Adjusting biaxial strain in the (010) plane to reach a target maximum atomic spin moment in GaFe2N (P2_1)

Target for this search: a maximum atomic spin moment of 1.69 μB for GaFe2N (P2_1), within 0.01 μB, set by choosing the biaxial strain in the (010) plane. The runs are done with PBEsol in VASP 6.6.1. We can run the calculations at 0, +1, +2 and +3 %, and at no other settings.

Starting at +3 %, the calculation gives 1.72 μB.

Starting from an end setting gave a result that is too high. The search therefore proceeds in the one direction left open, to +2 %, where the result is 1.69 μB.

Being within the tolerance, this result concludes the search.